**Target mean nearest-neighbour distance for Pd (fcc): scan of thickness of a film with (111) faces**

Sought: the thickness of a film with (111) faces at which Pd (fcc) has a mean nearest-neighbour distance of 2.6945 Å, within 0.0010 Å. Calculations with EAM in LAMMPS 22 Jul 2025. Runs are possible only at 6.7, 11.2, 15.7 and 20.1 Å.

At 15.7 Å the value is 2.7165 Å. The result is too high, but a single run does not give the direction. At 11.2 Å: 2.7031 Å. Still short of the target after a step the right way. At 6.7 Å, further on, the result is 2.6951 Å. The search is complete after three runs, as this result lies within tolerance.